We want to find, among 9 crystals of space group Pm-3n, one with a lattice parameter a of 5.2120 Å, give or take 0.0100 Å. I calculate the lattice parameter a with LDA in ABINIT for one candidate after the other. The table below gives the known mean atomic mass of each candidate.

```
candidate  mean atomic mass (u)
Nb3Os                    117.24
V3Au                      87.45
Ta3Au                    184.95
Ta3Sn                    165.39
V3Sn                      67.88
Nb3Rh                     95.41
Nb3Ir                    117.73
Nb3Sn                     99.36
Ta3Sb                    166.15
```

In earlier results for crystals of space group Pm-3n, the ones with a higher mean atomic mass were mostly also the ones with a larger lattice parameter a, and that guided the order of the search.

The first candidate was Nb3Rh, with a lattice parameter a of 5.0767 Å.

The value is too low, so the next choice was Nb3Ir, whose mean atomic mass is higher at 117.73 u. It came out at 5.0806 Å.

Since the result is below the target, I moved to a higher mean atomic mass and took Ta3Sn (165.39 u), which gave 5.2119 Å.

Since that is close enough to 5.2120 Å, this crystal is the one the search was meant to find, and the search ends after three runs.